This section looks for a crystal among 12 crystals of three elements whose longitudinal speed of sound is 7.039 km/s, within 0.200 km/s. Candidates are calculated one after another with PBE in VASP. For each candidate, the mean nearest-neighbour distance is already known from earlier calculations:

```
candidate     structure  mean nearest-neighbour distance (Å)
NiMoSi     half-Heusler                                2.427
Cd3Te2S           I-4m2                                2.735
Rb2WCl6           Fm-3m                                2.659
AgSbS2              R3m                                2.582
TaNbP2             Imm2                                2.542
AgPO3             Fd-3m                                1.874
KYS2               R-3m                                2.880
TaNiSi     half-Heusler                                2.454
Li2HgI4           P-42m                                2.801
Zn3Te2S           I-4m2                                2.542
Cd2SnO4          spinel                                2.103
ZnAlAu     half-Heusler                                2.632
```

Earlier results for crystals of three elements show that those with a larger mean nearest-neighbour distance mostly have a lower longitudinal speed of sound. This guides the choice of candidates. A first calculation for TaNbP2 yields a longitudinal speed of sound of 6.306 km/s. That is too low, so a crystal with a smaller mean nearest-neighbour distance comes next: NiMoSi, with 2.427 Å. It gives 5.836 km/s. The result for NiMoSi moved away from the target, against the rule of thumb, so mean nearest-neighbour distance is not all that counts. The search goes on. Since the value is below the target, a candidate with a smaller mean nearest-neighbour distance is chosen: Cd2SnO4, at 2.103 Å. Its result is 5.081 km/s. Contrary to the rule of thumb, Cd2SnO4 took the value further from the target. Clearly mean nearest-neighbour distance does not decide everything, and the search continues. With the result too low, AgPO3 follows, having a smaller mean nearest-neighbour distance of 1.874 Å. It gives 7.078 km/s. The search ends here, since this crystal meets the target of 7.039 km/s.